# Finding the strain along [0001] under uniaxial stress that gives GaIn3P4 (R3m) the wanted volume per atom

For GaIn3P4 (R3m), we search for the strain along [0001] under uniaxial stress that gives a volume per atom of 25.14 Å³, within 0.03 Å³. Each run uses MACE-MPA-0 in MACE. The workflow accepts only -1.5, 0, +1.5 and +3 % as settings, so the answer has to come from this list.

We begin with +3 %, which gives 25.70 Å³. The current value is too high. Physics tells us that stretching a crystal usually gives it more volume. On that basis we pick +1.5 % next and get 25.51 Å³. The linear estimate from the last two runs points to about -1.4 %, so we run the nearest setting, -1.5 %, and get 25.14 Å³. The result falls within the tolerance, and we stop after three runs.